# Adjustment of shear strain between [1-100] and [0001] to reach a chosen minimum direct gap for ZnS (wurtzite)

This section determines the shear strain between [1-100] and [0001] at which the minimum direct gap of ZnS (wurtzite) reaches 2.13 eV, within 0.01 eV. The answer is obtained from PBEsol calculations in the unnamed plane-wave code. The available runs are restricted to the settings 0, +2.25, +4.5 and +6.75 %.

Starting at 0 %, the calculation returns 2.15 eV.

Because the initial run was made at the extreme setting and its value was too high, the search could continue in one direction only. At +2.25 % the value is 2.13 eV. This lies within the tolerance, and the search is complete after two runs.